This search looks for the volume per atom at which the pressure of ZrH2 (fluorite) comes to 4 GPa, within 3 GPa. Each run uses LDA in VASP. Only the values 7.35, 8.204, 8.577, 9.323, 9.696, 10.068 and 10.441 Å³ can be sampled in the calculations.

At 7.35 Å³, the first run gives 40 GPa. The value is too high at this point. We moved to 8.577 Å³, since a smaller volume means a higher pressure. The new value is 5 GPa. This meets the target of 4 GPa within the tolerance. The search ends.